Screening crystals that contain molybdenum by minimum direct gap

The target is a minimum direct gap of 1.79 eV with a tolerance of 0.10 eV, among 8 crystals that contain molybdenum. Calculations use HSE06 in the unnamed plane-wave code, one candidate at a time. The calculations start from structures that had already been relaxed with r2SCAN+rVV10.

The mean atomic mass of each candidate is known in advance and given below.

```
candidate  structure  mean atomic mass (u)
MoSe2       P6_3/mmc                    85
MoSe2            R3m                    85
ZnMoO4          C2/c                    38
WMoTe4          Cmm2                   132
Mo4Te5S3          Cm                    93
MoO3          P2_1/m                    36
MoSe2          P-6m2                    85
WMoTe4            Cm                   132
```

Among crystals that contain molybdenum, a higher mean atomic mass has mostly gone with a smaller minimum direct gap in earlier results, and the search uses this. ZnMoO4 is calculated first and gives 4.22 eV. Since the value exceeds the target, we pick Mo4Te5S3, with a higher mean atomic mass of 93 u. Its result is 1.38 eV. The result lies below the target. A crystal with a lower mean atomic mass comes next, MoSe2 (P6_3/mmc) (85 u), and gives 1.82 eV. This crystal is the one that was looked for, so the search ends after three runs.